## Effective hole mass of crystals that contain nitrogen: search for a target value

The aim was to find which of 14 crystals that contain nitrogen had an effective hole mass of 0.99 mₑ, within 0.05 mₑ. The effective hole mass was calculated for one candidate at a time with GLLB-SC in GPAW. The crystal structures had been relaxed with PBEsol beforehand. The table below lists the band gap of each candidate, taken from earlier calculations.

```
candidate   structure  band gap (eV)
HfSi5N8         F-43m          5.708
YSc2In2N5        Immm          2.844
Si3GeSn2N8        R3m          2.768
Si5GeN8            Pm          6.316
GaAlN2            R3m          4.351
Zr3Ge3N8         R-3m          2.767
LiCNO             R3m          8.030
Al3BN4           C2/m          4.648
Zn3WN4           P2_1          1.438
AgCNO             R3m          3.736
AlGaIn2N4          Cm          1.442
ScAlN2         P4/mmm          2.253
ScAl3N4          C2/m          4.176
Al5GaN6          P3m1          5.449
```

The choice was guided by earlier results for crystals that contain nitrogen, in which a larger band gap mostly went with a larger effective hole mass.

For AlGaIn2N4, the first candidate, the effective hole mass came out as 0.42 mₑ. This was too low, so a crystal with a larger band gap came next: ScAl3N4, whose band gap was 4.176 eV. It gave 0.58 mₑ. The value was below the target. A larger band gap was needed, and HfSi5N8, at 5.708 eV, gave 1.49 mₑ. A straight line through the last two results put the target at a band gap of about 4.866 eV. Of the candidates left, Al3BN4 came nearest, at 4.648 eV, and gave 1.01 mₑ. That result was within the tolerance, and the search among the crystals ended with this one.